The aim is to find which of 8 films that contain sulfur has an electron affinity of 4.961 eV, within 0.060 eV. The electron affinity is calculated with LDA in CP2K, one candidate at a time. Before these calculations, the structures had been relaxed with HSE06. Values of the band gap for the candidates are known from earlier calculations and are collected below.

| candidate | crystal structure | film | band gap (eV) |
|---|---|---|---|
| YS2(010) | C2/m | 8.5 Å | 1.67 |
| AlAgHg2S4(100) | I-42m | 8.6 Å | 1.31 |
| Ag2SnSeS2(100) | Cmc2_1 | 18.3 Å | 0.51 |
| Cd3Hg2SeS4(100) | I-4m2 | 8.3 Å | 0.92 |
| Mg2CdSeS2(010) | Cmc2_1 | 3.6 Å | 2.81 |
| Zn2Cd3Te3S2(11-20) | R3m | 8.5 Å | 1.46 |
| Zn3HgS4(11-20) | P3m1 | 9.6 Å | 1.56 |
| Bi2SO2(100) | Pnnm | 5.7 Å | 1.20 |

Earlier results for films that contain sulfur indicate that the band gap and the electron affinity mostly move in opposite directions. Candidates with a larger band gap are therefore expected to have a smaller electron affinity.

The first calculation is made for Bi2SO2(100) and yields 4.260 eV.

Because the last result is too low, the search moves to a crystal with a smaller band gap, namely Ag2SnSeS2(100) (0.51 eV). The result is 4.941 eV.

This crystal meets the target of 4.961 eV within the tolerance, and the search ends after two runs.